Matching a wanted longitudinal speed of sound within crystals of space group Imm2

Among 9 crystals of space group Imm2, we look for a longitudinal speed of sound of 6.209 km/s within 0.200 km/s, calculating one candidate after another with PBE in GPAW.

Known values of the mean nearest-neighbour distance, from earlier calculations, are as follows:

| candidate | mean nearest-neighbour distance (Å) |
|---|---|
| Mg6SiGeSn | 2.7872 |
| In2BAsP2 | 2.2104 |
| Si2Sn | 2.4553 |
| Si3Ge2Sn | 2.4621 |
| Al3As2P | 2.4213 |
| Cd2HgTe3 | 2.8595 |
| B3SbAs2 | 2.1107 |
| TaNbN2 | 2.2234 |
| ZnHg2Te3 | 2.7414 |

Candidates are chosen using a trend seen in earlier results for crystals of space group Imm2. Those with a larger mean nearest-neighbour distance mostly show a lower longitudinal speed of sound.

Starting with TaNbN2, we obtain 7.542 km/s. Since the value is above the target, we turn to Si2Sn, with a larger mean nearest-neighbour distance of 2.4553 Å. It returns 5.666 km/s. From the last two results, a linear estimate points to a mean nearest-neighbour distance of roughly 2.3882 Å. Among those left, Al3As2P is closest with 2.4213 Å. It returns 6.330 km/s. With this, the crystal that was looked for is found.